At which strain along a shortest lattice vector under uniaxial stress does the electron affinity of ZrSe2 (single layer) reach 4.371 eV, within 0.004 eV? I answer this question with calculations using PBE0@PBE in GPAW 26.7.0. The atomic positions and cell shapes are those obtained by an earlier relaxation with PBEsol. Calculations are available only at the following settings: -2.4, -1.2, 0, +1.2 and +2.4 %.

A first calculation at 0 % yields 4.394 eV. The value is above the target, and a single run does not show which way to go. A second calculation at +1.2 % gives 4.382 eV.

The straight line through the previous two results meets the target near +2.3 %. I chose +2.4 % as the closest setting and obtained 4.371 eV. With this result inside the tolerance, no further runs are needed. The search took three runs.

The following table gathers the runs described above in the order in which they were made.

```
strain (%)  electron affinity (eV)
0                            4.394
1.2                          4.382
2.4                          4.371
```